**Selecting crystals of space group F-43m by band gap**

Which of 11 crystals of space group F-43m has a band gap of 1.3 eV, within 0.2 eV? The band gap is calculated with BLYP in SIESTA, one candidate at a time. The following values of formation energy come from earlier calculations on the candidates.

```
candidate	formation energy (eV/atom)
MgZrInIr	-0.460
ZnIn4CuO8	-1.372
TiAlCuIr	-0.724
TiAlNiCu	-0.494
CsRbGeF6	-2.836
MgZrAlIr	-0.713
TiSiO4	-2.994
CsRbVF6	-3.200
CsRbSiF6	-3.248
MgZnIn4O8	-1.757
ZnIn4CdO8	-1.525
```

Among crystals of space group F-43m, a higher formation energy has mostly gone with a smaller band gap in earlier results. The choice of the next candidate relies on this, within crystals of space group F-43m only. First candidate: TiAlNiCu, giving 0.0 eV. Below target, so a lower formation energy is needed. ZnIn4CuO8, at -1.372 eV/atom, gives 0.0 eV. The next candidate, ZnIn4CdO8, has a lower formation energy of -1.525 eV/atom and gives 0.8 eV. Too low: the search moves to a lower formation energy, choosing CsRbGeF6 (-2.836 eV/atom). The result is 5.6 eV. A straight line through the last two results puts the target at a formation energy of about -1.662 eV/atom. MgZnIn4O8 comes nearest among those left (-1.757 eV/atom) and gives 1.2 eV. The search stops here, since this crystal meets the target. Total: five runs.